For K2PdC2 (P-3m1) I look for the strain along [0001] under uniaxial stress that brings the minimum direct gap to 2.377 eV, give or take 0.006 eV, using HSE06@PBE in GPAW 26.7.0. Structure relaxation was done earlier, with PBEsol. Runs are possible at 0, +0.5, +1 and +1.5 % only, so I have to work with those points.

I start at 0 %, which gives 2.331 eV. With the first run at an end of the range and its value too low, only settings on one side remain. I tried +1 % and got 2.414 eV.

Drawing a straight line through the last two results, I expect the target near +0.55 %. I run the closest setting, +0.5 %, and get 2.373 eV. Close enough to 2.377 eV. I stop the search after three runs.

I list the runs above again in the table, in the order in which they were made.

| strain (%) | minimum direct gap (eV) |
|---|---|
| 0 | 2.331 |
| 1 | 2.414 |
| 0.5 | 2.373 |